The aim is to find, among 11 crystals that contain selenium, a crystal whose bulk modulus is 71.6 GPa within 0.9 GPa. We use PET-MAD-S 1.6 in UPET and calculate one candidate at a time. The mean nearest-neighbour distance of each candidate is known from previous calculations and is given in the table.

```
candidate            mean nearest-neighbour distance (Å)
Cd2PbSe3 (P-3m1)                                   2.885
Sn6Te3Se2S (C2/m)                                  3.037
Zn3Hg3Te4Se2 (P3m1)                                2.641
Hf4TeSe2S5 (Cm)                                    2.595
Zn3CdTeSe2S (Pmm2)                                 2.445
TlAgSe2 (I-42d)                                    2.650
MgCu2SeS2 (I-4m2)                                  2.300
Sn2Pb4TeSe2S3 (Cm)                                 2.860
Zr4Te3SeS4 (R3m)                                   2.664
Zn3Cd2TeSe4 (Imm2)                                 2.543
LiScSeS (P3m1)                                     2.524
```

Earlier work on crystals that contain selenium shows that their bulk moduli mostly fall as their mean nearest-neighbour distances grow, so the mean nearest-neighbour distance of a candidate is a fair guide to its bulk modulus.

The first candidate is Hf4TeSe2S5, and its bulk modulus comes out as 45.0 GPa. We need a higher value, so we choose MgCu2SeS2 with its smaller mean nearest-neighbour distance of 2.300 Å. It gives 71.8 GPa. This is the crystal we were after, which ends the search after two runs.